We want to find the strain along [001] under uniaxial stress at which Ni3RuGe4 (Pm) has a density of 8.654 g/cm³, give or take 0.006 g/cm³. The runs use PBEsol in VASP 6.6.1. We can run the calculation at 0, +1.2, +2.4 and +3.6 %, and at no other setting.

The search begins at 0 %, with a result of 8.726 g/cm³. The result so far is too high, and stretching a crystal usually lowers its density. On that basis the search continues with +1.2 %, which returns 8.690 g/cm³.

From the last two runs, a linear estimate gives about +2.4 %. At +2.4 %, the nearest available setting, the result is 8.653 g/cm³. That is close enough to the target of 8.654 g/cm³, and the search stops after three runs.